Tuning the minimum direct gap of BiSbTe2S (single layer) by biaxial strain in its plane

At which biaxial strain in its plane does the minimum direct gap of BiSbTe2S (single layer) reach 0.66 eV, within 0.01 eV? PBE+SOC calculations in VASP answer this. Relaxation of the structures had been done earlier, with PBE. Runs can be done only at -1, -0.5, 0, +0.5 and +1 %.

The run at 0 % comes first and returns 0.64 eV. The value falls short of the target. To find the direction, a second run is made at −0.5 %. It gives 0.66 eV. That meets the target 0.66 eV within the tolerance. Search complete after two runs.